The aim of this numerical experiment is to find the strain along [100] under uniaxial stress at which the density of Ag5Au3 (Pm) reaches 14.031 g/cm³, within 0.005 g/cm³, using PBEsol calculations in VASP. Only the settings -2, -1, 0, +1 and +2 % are admissible in the runs, which means that the search proceeds over these values alone.

A first calculation at 0 % gives a value of 13.989 g/cm³.
As the current result is too low and stretching a crystal usually lowers its density, the search continues on the side this indicates, with -1 %. That run gives 14.014 g/cm³.
Drawing a straight line through the two most recent results, we estimate that the target is reached near -1.7 %. We therefore run at -2 %, the closest available setting, and obtain 14.034 g/cm³.
With this value inside the tolerance, the search is complete after three runs.

All calculations made in the course of this search appear in the table below, in the order in which they were run.

```json
[
  {"strain (%)": 0, "density (g/cm³)": 13.989},
  {"strain (%)": -1, "density (g/cm³)": 14.014},
  {"strain (%)": -2, "density (g/cm³)": 14.034}
]
```